Search over share of Ti replaced by Hf for a chosen lattice parameter a of Y2Ti2O7 (Fd-3m)

For Y2Ti2O7 (Fd-3m), the share of Ti replaced by Hf is varied until the lattice parameter a reaches 10.226 Å within 0.020 Å. All runs use SevenNet-l3i5+D3(BJ) in SevenNet. The set of permitted settings is limited to 0, 25, 50, 75 and 100 %.

The initial run is made at 0 % and gives 10.126 Å. With the first run at an end of the range and its value too low, only one direction is left to explore. The workflow continues with 50 %: 10.299 Å. A straight line through the last two runs reaches the target at about 29 %. The nearest available setting is 25 %, which gives 10.213 Å. With this result inside the tolerance, the workflow finishes after three runs.

The following table records every run in the sequence in which it was carried out.

| share replaced (%) | a (Å) |
|---|---|
| 0 | 10.126 |
| 50 | 10.299 |
| 25 | 10.213 |